**Searching crystals of space group Pnma for a target band gap**

We look among 10 crystals of space group Pnma for one with a band gap of 1.082 eV, to within 0.200 eV. Each candidate is calculated separately with revTPSS in VASP 6.6.1. Structural relaxation was done separately, with PBE, ahead of the calculations reported here. The table below gives the known mean atomic mass of each candidate.

\begin{tabular}{lr}
\hline
candidate & mean atomic mass (u) \\
\hline
MgCO3 & 16.9 \\
NiSi & 43.4 \\
Sr2WO5 & 54.9 \\
MnO2 & 29.0 \\
PdSi & 67.3 \\
PtSi & 111.6 \\
ZrO2 & 41.1 \\
SrNbO3 & 45.7 \\
SnS & 75.4 \\
IrSi & 110.2 \\
\hline
\end{tabular}

Among crystals of space group Pnma, a higher mean atomic mass has mostly gone with a smaller band gap in earlier results, and this guides which candidate to try next.

The calculation for NiSi, our first candidate, returns 0.000 eV.

Since the value is too low, the next choice is MnO2, whose mean atomic mass of 29.0 u is lower. It yields 1.114 eV.

That meets the requirement, and this crystal is the one the search was after. The search took two runs.